Let's find the share of Ti replaced by Zr at which the lattice parameter a of TiCoSb (half-Heusler) hits 6.060 Å, within 0.010 Å. We use VASP with r2SCAN for each run. Keep in mind that runs are possible only at 0, 25, 50, 75 and 100 %, and at no other setting.

A first run at 50 % gives 5.967 Å.

The value is below the target, and one point doesn't show us the direction. A second run at 100 % gives 6.065 Å.

Close enough, so no further runs are needed.